Choice of share of Si replaced by Ge for a required bulk modulus in Si (diamond)

We need the share of Si replaced by Ge that brings the bulk modulus of Si (diamond) to 82 GPa, within 1 GPa. Runs are made with PET-OMAD-S in UPET. The run grid is fixed at 0, 25, 50, 87.5 and 100 %. Points between these settings cannot be run.

At 87.5 %, the first calculation gives 67 GPa. Too low. The direction is not yet known. A probe at 50 % gives 77 GPa. A linear estimate puts the target near 31 %. The run at 25 %, the nearest available, gives 82 GPa. The result is close enough to 82 GPa. The search ends here, after three runs.